# Search of sheets that contain sulfur for a target electron affinity

Candidates: 8 sheets that contain sulfur. The electron affinity of each is calculated in turn with PW91 in GPAW 26.7.0 until one reaches 4.451 eV within 0.040 eV. Before these calculations, all structures had been relaxed with PBE.

Candidate band gaps from earlier calculations are tabulated below.

```
candidate	band gap (eV)
PtS2	1.73
TaReS4	1.11
GeBiSbS4	1.01
Nb2InBiSe4S4	0.39
VReS4	1.06
ZrSnS4	0.31
Sb2S3	1.20
Pt3Se2S4	1.57
```

Within sheets that contain sulfur, earlier results link a larger band gap to a smaller electron affinity in most cases. The selection relies on this.

1. Starting with VReS4, the calculated electron affinity is 4.550 eV.
2. The result is above the target, so the next candidate has a larger band gap: TaReS4, at 1.11 eV. It gives 4.510 eV.
3. Since the value exceeds the target, Sb2S3 is chosen next for its larger band gap of 1.20 eV. Result: 4.356 eV.

Search closed without a match. The results so far and the search rule place the wanted crystal at a band gap between 1.11 eV and 1.20 eV. None of the untried candidates falls in that interval. Closest result: TaReS4, at 4.510 eV.